You wanted to know what strain along [001] under uniaxial stress brings the volume per atom of ZnSe (zinc blende) to 22.82 Å³, give or take 0.02 Å³. I ran r2SCAN calculations in the unnamed plane-wave code to find out. I should mention that I'm limited to -3, -1.5, 0, +1.5 and +3 %, and runs at any other setting aren't possible.

I started at 0 %, which gave 22.73 Å³. So far the value had come out too low. As stretching a crystal usually gives it more volume, the sensible next step was +3 %, and that run gave 22.91 Å³.

A linear estimate from the last two points puts the target at roughly +1.5 %, so the next run was at +1.5 %, the closest available setting, giving 22.82 Å³. That falls within the tolerance, so no further runs were needed.